This part asks at which share of N replaced by C the density of states near the Fermi level of ZrHf4N5 (Immm) comes to 0.288 states/eV per atom, with a tolerance of 0.006 states/eV per atom. To answer this, calculations were run with r2SCAN in GPAW. No settings other than 0, 20, 80 and 100 % can be used in the calculations.

A first run is made at 80 %, and it gives 0.136 states/eV per atom. This is lower than the target. To see which direction helps, a second run is made at 100 %, with a result of 0.128 states/eV per atom. The result is further from the target than before. The next run is therefore at 20 %, on the other side, and gives 0.272 states/eV per atom. The last step went the right way but not far enough, so the next run goes further, to 0 %. This gives 0.287 states/eV per atom. With this value inside the tolerance, the search is finished.